Matching a wanted minimum direct gap among crystals of three elements

Among 11 crystals of three elements, we look for one with a minimum direct gap of 1.6 eV, within 0.1 eV. The minimum direct gap is calculated with rev-vdW-DF2 in VASP for one candidate after another.

Earlier calculations give the following values of volume per atom for the candidates.

```json
[
  {"candidate": "PbTiO3 (R3m)", "volume per atom (Å³)": 12.468},
  {"candidate": "AlBiO3 (P4mm)", "volume per atom (Å³)": 11.910},
  {"candidate": "Ga2TeSe (R3m)", "volume per atom (Å³)": 27.834},
  {"candidate": "B3AsN2 (R32)", "volume per atom (Å³)": 13.272},
  {"candidate": "MgTiS3 (P4mm)", "volume per atom (Å³)": 24.464},
  {"candidate": "GeSnO2 (Pmc2_1)", "volume per atom (Å³)": 17.450},
  {"candidate": "MgGeO3 (R-3)", "volume per atom (Å³)": 9.891},
  {"candidate": "LaScO3 (Pnma)", "volume per atom (Å³)": 13.331},
  {"candidate": "AlB3As4 (Pmm2)", "volume per atom (Å³)": 19.778},
  {"candidate": "AlB7N8 (Amm2)", "volume per atom (Å³)": 9.343},
  {"candidate": "La2GeI2 (R-3m)", "volume per atom (Å³)": 37.090}
]
```

A useful guide comes from earlier results for crystals of three elements. Those with a larger volume per atom mostly have a smaller minimum direct gap, so we pick candidates with this in mind.

Our first candidate, PbTiO3, has a minimum direct gap of 2.2 eV.

The value lies above the target. Moving to a larger volume per atom, we calculate GeSnO2, whose volume per atom is 17.450 Å³, and get 1.7 eV.

This crystal meets the requirement, which completes the search.